The task is to find, among 11 crystals of four elements, a crystal with a formation energy of -1.371 eV/atom, within 0.100 eV/atom. Candidates are calculated one after another with SevenNet-l3i5 in SevenNet 0.13.0. The table below lists the mean nearest-neighbour distance of every candidate, taken from earlier calculations.

```
candidate,mean nearest-neighbour distance (Å)
Zn2In2CdO6 (R3m),2.071
Zn3Cd2Se2S3 (R3m),2.438
AlGaIn2N4 (I-4),1.989
SrZr2PbO6 (Pmm2),2.170
TaAlGe2O6 (P4/mmm),2.032
AlCuGeAs2 (Pmmm),2.578
ScTaGe2O6 (P4/mmm),2.107
GaIn3Te3Se (Immm),2.993
Sc2TaNbO8 (P2),1.969
Al3InSb2As2 (Pmm2),2.597
La6ZnAlC2 (P4/mmm),2.803
```

Among crystals of four elements, a larger mean nearest-neighbour distance has mostly been found together with a higher formation energy in earlier results. The search makes use of this.

The first candidate is AlCuGeAs2, and its formation energy comes out as 0.190 eV/atom. The result exceeds the target. The next candidate therefore has a smaller mean nearest-neighbour distance: Zn2In2CdO6 (2.071 Å), which gives -1.364 eV/atom. This crystal is therefore the one that was sought, and the search ends here.